There are 15 films with (110) faces to choose from, and the target is an electron affinity of 2.6 eV, within 0.1 eV. Each candidate gets its own LDA calculation in GPAW 26.7.0.

For every candidate, the band gap is known from previous calculations:

| candidate | crystal structure | film | band gap (eV) |
|---|---|---|---|
| Pb2SeS(110) | P4/mmm | 6.0 Å | 1.269 |
| BaS(110) | rock salt | 4.4 Å | 2.446 |
| Na2S(110) | antifluorite | 15.8 Å | 2.221 |
| BP(110) | – | 8 Å, P at the surface | 0.375 |
| Zn2Ge2As3P(110) | – | 8 Å, P at the surface | 0.379 |
| ZnSnP2(110) | I-42d | 7.9 Å | 0.557 |
| CuPN2(110) | I-42d | 4.6 Å | 1.554 |
| SiS2(110) | I-42d | 5.7 Å | 2.044 |
| AlAgTe2(110) | I-42d | 13.2 Å | 1.387 |
| MgO(110) | zinc blende | 6.4 Å | 2.943 |
| SiC(110) | zinc blende | 4.6 Å, H-capped | 2.552 |
| ZrHfO4(110) | I4_1/a | 5.3 Å | 2.793 |
| GaAs(110) | Pa-3 | 12.2 Å | 0.187 |
| RbKCl2(110) | P4/mmm | 9.4 Å | 4.822 |
| BeSe(110) | zinc blende | 9.0 Å | 2.023 |

For films with (110) faces, earlier calculations suggest that the electron affinity is mostly smaller when the band gap is larger. The choice of candidates follows that trend.

1. The search starts with BaS(110), which gives 1.8 eV.
2. Since the value is below the target, CuPN2(110) follows, its band gap of 1.554 eV being smaller. It returns 4.4 eV.
3. A linear estimate aims at a band gap of about 2.172 eV, and Na2S(110), at 2.221 eV, is the nearest candidate remaining. It gives 2.6 eV.

That matches the target of 2.6 eV, so this crystal is the one sought.